Among 10 crystals of two elements, I look for one with a density of 2.2 g/cm³, allowing 0.2 g/cm³ either way. Each candidate is calculated separately with AM05 in SIESTA.

As a guide, here is the known mean atomic mass of each candidate.

```
candidate,structure,mean atomic mass (u)
Li2Se,antifluorite,30.95
GaP,wurtzite,50.35
SrCl2,fluorite,52.84
LiCl,rock salt,21.20
CdS,zinc blende,72.23
SnAs,rock salt,96.82
KF,rock salt,29.05
SnSe,Pnma,98.84
TiRh,CsCl type,75.39
TiO2,I4_1/amd,26.62
```

Earlier results on crystals of two elements link a higher mean atomic mass to a higher density in most cases, and I rely on that when picking candidates.

The first candidate is KF. Its density comes out as 2.5 g/cm³. Too high, so the next candidate should have a lower mean atomic mass. I pick TiO2, with 26.62 u, which gives 3.9 g/cm³. With TiO2 the value moved the wrong way, which shows that the mean atomic mass is not the only thing that matters. The search goes on. To bring the value down, I go to a crystal with a lower mean atomic mass: LiCl (21.20 u). It gives 2.1 g/cm³. This candidate is the one I wanted, found after three runs.